Which shear strain between [110] and [001] brings the minimum direct gap of InP (zinc blende) to 0.994 eV, within 0.007 eV, was established by successive HSE06@PBE calculations with GPAW 26.7.0. The atomic positions and cell shapes had been optimized beforehand with PBE. Calculations are available only at 0, +1.2, +2.4 and +3.6 %, so the search is confined to these settings.

A first run at 0 % produces 1.076 eV.

With the first run placed at one end of the range of settings and its result too high, the remaining candidates all lay on one side, and the following run, at +1.2 %, gave 1.037 eV.

From the last two runs, a linear estimate puts the target at roughly +2.5 %. The closest setting that can be used is +2.4 %, where the value is 0.992 eV.

This lies within the tolerance, and the search ended there.